## Candidates among crystals that contain bismuth for a specified shear modulus

Which of 11 crystals that contain bismuth has a shear modulus of 30 GPa, within 1 GPa? I calculate the shear modulus one candidate at a time with LDA in CP2K. For each candidate, the mean nearest-neighbour distance is already known from earlier calculations:

<table>
<tr><th>candidate</th><th>mean nearest-neighbour distance (Å)</th></tr>
<tr><td>GeSnBi2Te5 (R3m)</td><td>2.989</td></tr>
<tr><td>AlGaIn2Bi2As2 (Pmm2)</td><td>2.586</td></tr>
<tr><td>Bi2Te2Se (R3m)</td><td>3.006</td></tr>
<tr><td>In2BiAs (I-42d)</td><td>2.692</td></tr>
<tr><td>GeBi2I2 (R-3m)</td><td>3.031</td></tr>
<tr><td>BiPTe2S (R3m)</td><td>2.795</td></tr>
<tr><td>In2CuBiSe2 (I-4m2)</td><td>2.565</td></tr>
<tr><td>AlIn2Bi3 (P3m1)</td><td>2.792</td></tr>
<tr><td>GaIn2BiP2 (P3m1)</td><td>2.492</td></tr>
<tr><td>Al3GaBiAs3 (R3m)</td><td>2.468</td></tr>
<tr><td>YBiI6 (R3)</td><td>2.988</td></tr>
</table>

Guide for the choice: in earlier results for crystals that contain bismuth, crystals with a larger mean nearest-neighbour distance have mostly had a lower shear modulus.

My first run is for In2BiAs. The shear modulus is 22 GPa. That is too low, so I turn to a crystal with a smaller mean nearest-neighbour distance: Al3GaBiAs3, at 2.468 Å. It gives 35 GPa. A straight line through the last two results puts the target at a mean nearest-neighbour distance of about 2.554 Å. Of those left, In2CuBiSe2 comes nearest (2.565 Å), and it gives 17 GPa. From a straight line through the two latest results, the target lies near a mean nearest-neighbour distance of 2.495 Å. GaIn2BiP2, with 2.492 Å, is closest and gives 30 GPa. The result is close enough to 30 GPa. I take this crystal as the answer.